## Adjusting the biaxial strain in the (001) plane to reach a target minimum direct gap in Al4As3P (Pmm2)

At which biaxial strain in the (001) plane does the minimum direct gap of Al4As3P (Pmm2) reach 1.311 eV, within 0.010 eV? To answer this I ran calculations with LDA in PySCF. For the structures themselves, I relied on an earlier relaxation with PBEsol. Only the settings 0, +1, +2 and +3 % can be run, and no values in between.

The starting point was 0 %, where the result was 1.376 eV. With the extreme setting of the first run giving too high a result, every remaining candidate lay on a single side of it. Of these, +1 % was tried next, and the calculation returned 1.310 eV. As this is within the tolerance, no further runs were needed. The search took two runs in total. If one interpolates between the runs, a value of exactly 1.311 eV corresponds to about +0.98 %.